Calculations with MACE-MPA-0 in MACE 0.3.16 were used to determine the share of O replaced by N for which CaSb2O6 (P-31m) reaches a lattice parameter a of 5.307 Å, within 0.002 Å. Calculations are available only at 0, 2.08, 4.17 and 16.67 %, so the answer is limited to these settings.

The search began at 2.08 %, where the value is 5.302 Å. The value is below the target, but a single run gives no direction, so we tried 16.67 % next and obtained 5.338 Å. By a linear estimate from the last two results the target lies near 4.1 %, so the next run was at 4.17 %, the closest available, giving 5.307 Å. This lies within the tolerance around the target of 5.307 Å, so the search ends after three runs.

All of these runs are collected in the following table in the order in which they were carried out.

```
share replaced (%)  a (Å)
2.08                5.302
16.67               5.338
4.17                5.307
```